A search was made among 11 crystals that contain nickel for a density of 7.2 g/cm³, within 0.3 g/cm³, with each candidate calculated in turn using PET-OMat-S in UPET 0.3.1. For all candidates, the mean atomic mass was available beforehand. The values are listed below.

```
candidate   structure  mean atomic mass (u)
CoNiRuSi6        Imm2                    43
In2Ni3Bi2        C2/m                   118
GaNi6SnP          P-6                    64
Al5CoNi           R3m                    36
NiRuSi          P-62m                    63
NiPt2IrSi2       R-3m                   116
NiCuRu2          R-3m                    81
CoNi7Si3Ge         Pm                    52
InNi9Sn2        P-6m2                    73
Li2NiP2O7        Imma                    21
CoNiPt2Ge4         Pm                   100
```

The choice of candidates was guided by earlier results for crystals that contain nickel, in which the density was mostly higher where the mean atomic mass was higher. The first calculation, for NiPt2IrSi2, yielded 12.6 g/cm³. The value lay above the target, so the search moved to a lower mean atomic mass. For NiRuSi, with 63 u, the calculation gave 8.3 g/cm³. By a linear estimate from the two latest results, the target corresponds to a mean atomic mass of about 49 u. The closest remaining candidate, CoNi7Si3Ge at 52 u, yielded 7.8 g/cm³. A linear estimate based on the last two results gave a mean atomic mass of about 39 u. The candidate Al5CoNi, with 36 u, was closest and resulted in 4.3 g/cm³. A straight line through the last two results put the target at a mean atomic mass of about 49 u. Of the candidates left, CoNiRuSi6 came nearest, at 43 u, and it gave 5.2 g/cm³. The search ended without a match. The results so far, together with the rule that guided the search, placed the mean atomic mass of the wanted crystal between 43 u and 52 u, but none of the untried candidates had a mean atomic mass in that range. The closest result was that of CoNi7Si3Ge, at 7.8 g/cm³.